Which of 9 crystals of space group Fmmm that contain selenium has a formation energy of -0.95 eV/atom, within 0.02 eV/atom? To find out, I calculated the formation energy for one candidate at a time. I used PBE in VASP.

The next table shows one value per candidate. It is the volume per atom, taken from earlier calculations.

```
candidate    volume per atom (Å³)
GaTlTeSe                   30.254
CsInTeSe                   38.742
Cs2Pd3Se4                  31.059
CsScTeSe                   38.831
Cs2Ni3Se4                  28.511
Cs2NiPd2Se4                30.392
CsGaTeSe                   35.959
CsAlTeSe                   35.733
GaInTeSe                   29.372
```

Among crystals of space group Fmmm that contain selenium, a larger volume per atom mostly goes with a lower formation energy. This is known from earlier results. It helps us choose the next candidate.

First, Cs2Pd3Se4 is calculated. The result is -0.76 eV/atom. This is too high. The next choice is CsAlTeSe, which has a larger volume per atom of 35.733 Å³. Its result is -0.95 eV/atom. The result lies within the tolerance. This crystal is the answer, found after two runs.